This search concerns In4SbAsP2 (Pmm2): which share of In replaced by Al brings its volume per atom to 23.68 Å³, within 0.30 Å³? Each run is a calculation with PBEsol in CP2K 2026.2. Calculations are possible at 0, 25, 50, 75 and 100 % and at no other settings.

At 75 %, the first calculation yields 24.79 Å³. This is too high. One run does not show which direction to take, so a second run is made at 100 %. It gives 23.53 Å³. This agrees with the target of 23.68 Å³ within the tolerance. The search stops.